We look for the share of Zn replaced by Al that brings the lattice parameter c of Zn5Au (P-62m) to 4.73 Å, with a tolerance of 0.02 Å. The calculations use HISS as implemented in the unnamed plane-wave code. Runs can be carried out at 0, 3.33, 6.67 and 20 % but not in between or beyond these settings.

We start at 20 %, which gives 4.84 Å.

With the first run already at an end of the range and its value too high, there was just one direction left to go. Moving that way to 3.33 % gave 4.49 Å.

Since the results at 3.33 % and 20 % bracket the target, the next run is at 6.67 %, in between. It yields 4.74 Å.

Since this lies within the tolerance, no further runs are needed.

By interpolation between the runs, 4.73 Å itself corresponds to about 6.54 %.